**Biaxial strain in the (110) plane and the band gap of Zr3HfO8 (P-42m)**

Question: at which biaxial strain in the (110) plane does the band gap of Zr3HfO8 (P-42m) reach 5.676 eV, within 0.007 eV? Answered by calculations with HSE06 in the unnamed code. The geometries used here come from a relaxation with PBEsol. Given: calculations can be carried out at -3, -2, -1 and 0 % and at no intermediate or further setting.

First result, at 0 %, is 5.817 eV. Since the first run already sat at an end of the range and came out too high, every remaining candidate lies on one side of it. Next: -1 %. Result: 5.772 eV. By a straight line through the last two points, the target lies at about -3.1 %. Next run at -3 %, the nearest possible setting, gives 5.675 eV. 5.675 eV at -3 % is within the tolerance. Search finished after three runs.